At which biaxial strain in the (100) plane does the density of NbW2Mo2 (Fmmm) come to 13.50 g/cm³, within 0.03 g/cm³? Calculations with PBEsol in VASP 6.6.1 answer this. Runs are available only at the following settings: -1, 0, +1 and +2 %.

Run 1 at -1 %: 13.83 g/cm³. Status: too high. Because stretching a crystal usually lowers its density, the search moves to +1 %, which yields 13.48 g/cm³. This satisfies the tolerance, so no further runs are needed. Total: two runs.